We look for the pressure at which CoGe (P2_13) has a volume per atom of 11.551 Å³. A result within 0.060 Å³ of this counts as a match. All runs use PBE in GPAW. We cannot choose any setting we like here. The only ones we can run are 0, 5, 10, 15 and 20 GPa.

We begin at 0 GPa. This first run gives 12.476 Å³. Let us use what we know from physics. The current value is too high, and pressure lowers the volume per atom. That points us toward 10 GPa, and the calculation gives 11.825 Å³. A straight line through the last two runs reaches the target at about 14.2 GPa. The nearest setting available is 15 GPa, and it gives 11.570 Å³. That result lies within the tolerance, and we can stop here. The search took three runs.